For CsPbCl3 (cubic perovskite), the question was which biaxial strain in the (111) plane would bring the volume per atom to 37.1 Å³, within 0.1 Å³. Runs with PBE in SIESTA were made to settle it. Only -1.6, -0.8, 0, +0.8 and +1.6 % were open to calculation, so the answer had to be chosen from among these values.

The first run, at 0 %, gave 36.8 Å³. The result so far was too low. Since stretching a crystal usually gives it more volume, the next run used +1.6 %, which gave 37.1 Å³. With the result inside the tolerance around the target of 37.1 Å³, the search finished after two runs.